### SrZr2PbO6 (Pmm2): finding the right strain along [010] under uniaxial stress for a target band gap

Take SrZr2PbO6 (Pmm2). Which strain along [010] under uniaxial stress gives it a band gap of 3.47 eV, to within 0.01 eV? We'll find out by running PBEsol in SIESTA. The structures weren't relaxed with the same method. That was done beforehand with PBE. We can't pick any setting we like. We can run at -3.6, -2.4, -1.2 and 0 %, and only there.

Start with 0 %. It comes out at 3.21 eV. Too low at the extreme setting. So we can drop that end and look only the other way. -1.2 % is next. The result is 3.29 eV. The straight line through the last two results reaches the target near -3.9 %. So next is -3.6 %, the closest we have. That gives 3.48 eV. That is within the tolerance. We stop here.

Let's put all the runs in one table, first to last.

```
strain (%)  band gap (eV)
0                    3.21
-1.2                 3.29
-3.6                 3.48
```